Picking a crystal by its volume per atom: a look at crystals of three elements

Here the goal is a volume per atom of 11.376 Å³, to within 0.500 Å³, and the candidates are 11 crystals of three elements. Using SevenNet-l3i5 in SevenNet 0.13.0, we calculate them one at a time.

What we already know is the mean atomic mass of each crystal:

```
candidate	mean atomic mass (u)
LaAuSn (P6_3mc)	151.53
CuRhP (P-62m)	65.81
ZnSiO3 (C2/m)	28.29
HfW2C3 (P-3m1)	97.03
Co3Ni2Pd5 (P3m1)	82.63
Al2CuRu (P4/mmm)	54.64
AlCuSe2 (I-42d)	62.12
Fe2NiSi (F-43m)	49.62
AgAuSn2 (P3m1)	135.56
Ti2MnCo (P4/mmm)	52.40
HfSnS4 (P-42_1m)	70.91
```

Earlier results for crystals of three elements offer a useful guide: those with a higher mean atomic mass mostly have a larger volume per atom as well. Our first calculation, for Al2CuRu, gives 13.650 Å³. That is too high, so the next pick has a lower mean atomic mass: Fe2NiSi, at 49.62 u. It gives 11.031 Å³. That settles it: this crystal is the one we were after.